Target volume per atom for MoP (WC type): search over biaxial strain in the (10-10) plane

The search looks for the biaxial strain in the (10-10) plane that brings the volume per atom of MoP (WC type) to 14.692 Å³ within 0.030 Å³, using PBE calculations in VASP. Each run must use one of the following settings: -2, -1, 0, +1 and +2 %.

The search starts at +2 % with a result of 14.890 Å³.

The value is too high, and stretching a crystal usually gives it more volume. The next setting is therefore +1 %, with a result of 14.711 Å³.

This meets the target 14.692 Å³ within the tolerance. The search ends here, after two runs.